At which biaxial strain in the (001) plane does the density of In3SbAsP (Cm) reach 5.447 g/cm³, within 0.010 g/cm³? I answer this with PBEsol calculations in CP2K. I could only run the calculations at -3.6, -2.4, -1.2 and 0 %.

The first run, at 0 %, gives 5.307 g/cm³. So far the result is too low, and stretching a crystal usually lowers its density. I therefore tried -2.4 % next and got 5.447 g/cm³. With this, the search is done. The result is within the tolerance, and it took two runs.